Finding the thickness of a film with (110) faces at which NiSi2 (fluorite) reaches a target work function

For NiSi2 (fluorite), a work function of 4.79 eV is wanted, within 0.01 eV. The thickness of a film with (110) faces that gives it is found from revPBE calculations in SIESTA. The crystal structures were relaxed beforehand with PBE. This is a different method. Available settings: 5.8, 9.6, 13.5 and 17.3 Å. No other settings can be run.

First, 9.6 Å is tried. It gives 4.59 eV.

This result is too low. To find the direction, a second run is needed. At 17.3 Å, it gives 4.48 eV.

The last change moved away from the target. So 5.8 Å is tried instead. The result is 4.78 eV.

The result is close enough to 4.79 eV, and the search is complete.